I want to find which of 10 crystals that contain mercury has a maximum zone-centre phonon frequency without LO shift of 744.5 cm⁻¹, within 30.0 cm⁻¹. I calculate the maximum zone-centre phonon frequency without LO shift for one candidate at a time with MACE-MPA-0 in MACE 0.3.16. Here is the volume per atom of each candidate, as known from earlier work:

| candidate | structure | volume per atom (Å³) |
|---|---|---|
| Nd2HgGeO6 | P4/mmm | 13.687 |
| MgHg2O3 | Cmc2_1 | 16.116 |
| ScHg2SbO6 | Fm-3m | 13.290 |
| Zn2HgS3 | P3m1 | 22.328 |
| HgPb2Te3 | Immm | 33.403 |
| MgHg4S5 | R3m | 26.319 |
| SrHg | CsCl type | 32.787 |
| Zn2HgSe2S | Imm2 | 24.720 |
| Hg2BiBr | R-3m | 30.754 |
| ZrHgB2O6 | R-3 | 11.858 |

I go by a trend among crystals that contain mercury: a larger volume per atom usually comes with a lower maximum zone-centre phonon frequency without LO shift.

First run: ZrHgB2O6, with a maximum zone-centre phonon frequency without LO shift of 1142.0 cm⁻¹. The result is above the target, so I picked Zn2HgSe2S, with a larger volume per atom of 24.720 Å³. Result: 255.9 cm⁻¹. The linear estimate from the last two results is a volume per atom of about 17.628 Å³. The closest remaining candidate is MgHg2O3, at 16.116 Å³, which gives 506.2 cm⁻¹. That falls short, so I went to a smaller volume per atom with ScHg2SbO6 (13.290 Å³): 802.2 cm⁻¹. A straight line through the last two results puts the target at a volume per atom of about 13.841 Å³. Among those left, Nd2HgGeO6 comes nearest (13.687 Å³), and it gives 792.6 cm⁻¹. Stopping the search. By the guiding rule and what I have computed, the volume per atom of the crystal I am after should sit between 13.687 Å³ and 16.116 Å³. None of the remaining candidates lies there. Closest so far: Nd2HgGeO6, at 792.6 cm⁻¹.